**Target density for Li2AuSn (F-43m): search over pressure**

Calculations with TPSS in VASP 6.6.1 are used to determine the pressure at which the density of Li2AuSn (F-43m) equals 7.951 g/cm³, within 0.080 g/cm³. Calculations are available only at the following settings: 0, 4, 8 and 16 GPa.

Run 1 is made at 8 GPa and gives 8.804 g/cm³. It is known that pressure raises the density. As the value was too high, the search moved to 4 GPa, and the result was 8.412 g/cm³.

A straight line through the last two runs reaches the target at about -0.7 GPa. The nearest available setting is 0 GPa, which gives 7.940 g/cm³. This meets the target within the tolerance. In total, three runs were needed.